### Which biaxial strain in the (001) plane gives Mo2SbS2 (P2_1/m) the wanted density

Runs with PBEsol in VASP 6.6.1 were used to locate the biaxial strain in the (001) plane at which the density of Mo2SbS2 (P2_1/m) equals 6.800 g/cm³ to within 0.010 g/cm³. Calculations can only be done at -3, -2, -1 and 0 %.

At -3 %, the first calculation gives 7.021 g/cm³.

So far the value is too high. The next setting follows from the fact that stretching a crystal usually lowers its density, which points to -1 %. Its result is 6.875 g/cm³.

Drawing a straight line through the last two results gives roughly 0.0 %. The next run is at 0 %, the nearest available setting, and gives 6.800 g/cm³.

That result is within the tolerance of the target, which ends the search.

Here are all the runs described above, in the order they were made:

\begin{tabular}{lr}
\hline
strain (\%) & density (g/cm³) \\
\hline
-3 & 7.021 \\
-1 & 6.875 \\
0 & 6.800 \\
\hline
\end{tabular}